For HgS (P3_221), the pressure is sought at which the density comes to 8.031 g/cm³ within 0.040 g/cm³. The runs use HSE06+D3 in VASP 6.6.1. Calculations are available only at the following settings: 0, 0.5, 1, 1.5 and 2 GPa.

The search begins at 0 GPa, with a result of 7.595 g/cm³. Because pressure raises the density and the value so far is too low, 1 GPa is the setting to try next. It gives 8.057 g/cm³. The value falls inside the tolerance around the target, 8.031 g/cm³, and the search ends.